The aim is to identify, among 12 crystals of space group P4/mmm, one with a transverse speed of sound of 3.05 km/s within 0.09 km/s. The candidates are calculated one after the other with MACE-MPA-0 in MACE.

Values of the mean atomic mass, known beforehand for every candidate, are collected in the following table.

| candidate | mean atomic mass (u) |
|---|---|
| Sr2HfTaO6 | 63 |
| LiInO | 46 |
| CaMnPBr | 51 |
| TiVB2 | 30 |
| Sr2TiSnO6 | 44 |
| NbCo2Ru | 78 |
| La2ScTiO6 | 47 |
| Cs2BrCl | 95 |
| Sr2TiPbO6 | 53 |
| ScGaN2 | 36 |
| NbWSiC | 79 |
| HfSiCN | 58 |

Among crystals of space group P4/mmm, earlier results indicate that the transverse speed of sound is mostly lower where the mean atomic mass is higher. The candidates are selected with this in mind.

1. For the first candidate, La2ScTiO6, the calculation gives 3.79 km/s.
2. This result is too high, so a crystal with a higher mean atomic mass is taken next: HfSiCN, with a mean atomic mass of 58 u. It gives 3.57 km/s.
3. A straight line through the last two results places the target at a mean atomic mass of about 84 u. Of the candidates left, NbWSiC comes nearest, with 79 u, and it gives 2.87 km/s.
4. A straight line through the last two points meets the target at a mean atomic mass of about 74 u. The candidate nearest to this among those left is NbCo2Ru (78 u), which gives 3.04 km/s.

With this, the crystal that was sought has been found.